We want a band gap of 3.30 eV for BaSrO2 (P4/mmm), within 0.02 eV. The setting to change is the pressure. All runs are G0W0@PBE calculations in ABINIT. We did not relax the structures again. They had been relaxed with PBEsol before. The choice is limited to 0, 3, 6 and 12 GPa. A run at a setting in between is not possible.

Our first calculation is at 0 GPa. It yields 3.55 eV.

The first setting lies at the end of the range. Its value is too high. So the search continues on the one side that is left, with 3 GPa. This gives 3.43 eV.

A linear estimate puts the target at about 6.3 GPa. We choose the nearest setting, 6 GPa. The run gives 3.30 eV.

That is within the tolerance, so the search stops here.